At which pressure does the volume per atom of V5CN4 (R-3m) come to 8.53 Å³, within 0.01 Å³? This is determined here by calculations with r2SCAN, carried out in the unnamed plane-wave code. Only the settings 0, 3, 6 and 9 GPa were available for the runs.

At 0 GPa, the first calculation gives a value of 8.68 Å³. At this point the result is too high. It is known that pressure lowers the volume per atom. This points the search toward 6 GPa, where the value is 8.53 Å³. The result lies within the tolerance, and the search is complete after two runs.